Aim of these runs: find the biaxial strain in the (10-10) plane at which the density of states near the Fermi level of Nb3Co3SiGe2 (P-62m) comes to 0.724 states/eV per atom within 0.008 states/eV per atom. Method: PBE, program: CP2K 2026.2. Before these calculations I had relaxed all crystal structures with PBEsol. I can only run the calculations at -3, -2, -1 and 0 %.

I start at 0 %, which gives 0.690 states/eV per atom.

The first run already sat at an end of the available settings and gave a value that is too low. Only one direction is left to try. I took −2 %, which gives 0.724 states/eV per atom.

That is inside the tolerance, and I need no further runs.